Which of these 11 crystals that contain nitrogen comes to a Debye temperature of 493 K within 20 K? Candidates are taken one at a time, with PBE calculations in SIESTA 5.4.2.

For guidance, the known mean atomic mass of each candidate:

| candidate | mean atomic mass (u) |
|---|---|
| ZrHfN2 (P4/mmm) | 74 |
| Hf4CN3 (Pm-3m) | 96 |
| ScInN2 (R-3m) | 47 |
| Hf4C3N (Pm-3m) | 96 |
| HfCuN2 (P3m1) | 68 |
| ScN (NiAs type) | 29 |
| Li2HfN2 (P-3m1) | 44 |
| AlN (rock salt) | 20 |
| Al6P5N (P31m) | 28 |
| ScN (rock salt) | 29 |
| Li2SnN2 (P-3m1) | 32 |

Previous results suggest that, for crystals that contain nitrogen, the Debye temperature is mostly lower where the mean atomic mass is higher. Candidates are picked with this in mind.

A first run on Li2SnN2 returns a Debye temperature of 619 K. That is too high, so a crystal with a higher mean atomic mass is next: ScInN2, whose mean atomic mass is 47 u. It gives 571 K. Since that is too high, HfCuN2 is run next for its higher mean atomic mass (68 u). It gives 385 K. Search closed without a match. On the results so far and the rule guiding the search, the crystal sought should have a mean atomic mass between 47 u and 68 u, but none of the untried candidates falls in that range. The nearest result was that of ScInN2, at 571 K.